We searched for the pressure that brings the lattice parameter c of Ga2O3 (C2/m) to 5.8895 Å within 0.0050 Å, using GFN1-xTB in tblite 0.8.0. No setting other than 0, 1.5, 3 and 6 GPa can be run.

First result: 5.8633 Å, at 3 GPa. Because pressure usually shortens the lattice parameters, a result that is too low points to 1.5 GPa. That run gives 5.8865 Å. That is within tolerance, so no further run is needed. The search took two runs.